For Al2GaIn4P7 (R3m), the question is which strain along [0001] under uniaxial stress gives a volume per atom of 23.402 Å³, to within 0.020 Å³. It is answered with MACE-MPA-0+D3(BJ) calculations in MACE 0.3.16. Runs can be performed only at -3, -2, -1 and 0 %.

A first run at −2 % yields 23.170 Å³. The value so far is too low. Since stretching a crystal usually gives it more volume, the next setting is −1 %, which gives 23.284 Å³. By a linear estimate the target lies at about 0.0 %. The nearest setting is 0 %, and it returns 23.399 Å³. This is within the tolerance, so the search ends.